Among 12 crystals that contain niobium, one with a formation energy of −0.509 eV/atom is wanted. Results within 0.100 eV/atom count as a match. The formation energy comes from PBEsol calculations in CP2K, done for one candidate after another. The next table shows one value per candidate. It is the volume per atom, taken from earlier calculations.

| candidate | volume per atom (Å³) |
|---|---|
| KBaNbPbO6 (F-43m) | 14.6 |
| HfTi2NbO8 (Pmmm) | 11.2 |
| NbAl (WC type) | 17.0 |
| TiNbSi2 (Pmm2) | 15.0 |
| ZrTaNb2N4 (R-3m) | 10.8 |
| TiNb2PdSi4 (Pm) | 14.9 |
| Sr2NbAsO6 (P4/mmm) | 13.4 |
| TaNbC2 (P4/mmm) | 10.9 |
| Ba2Nb2O7 (Cmc2_1) | 14.9 |
| Nb2CN (P-3m1) | 10.8 |
| Nb2PC (P6_3/mmc) | 13.4 |
| NbCu (R-3m) | 15.0 |

Among crystals that contain niobium, a larger volume per atom mostly goes with a higher formation energy. This is known from earlier results. It helps us choose the next candidate.

I started with ZrTaNb2N4. The calculation gives −1.445 eV/atom. Since the value is too low, the search moves to a larger volume per atom. The next candidate is Sr2NbAsO6, with 13.4 Å³. It gives −2.474 eV/atom. For Sr2NbAsO6, the value went further from the target. This does not fit the rule of thumb. The volume per atom alone does not decide the result. I continued the search. Since the value is too low, the search moves to a larger volume per atom. The next candidate is NbAl, with 17.0 Å³. It gives −0.169 eV/atom. The value lies above the target. A crystal with a smaller volume per atom is therefore next. This is TiNbSi2, at 15.0 Å³. The result is −0.505 eV/atom. The result lies within the tolerance. This crystal is the answer, found after four runs.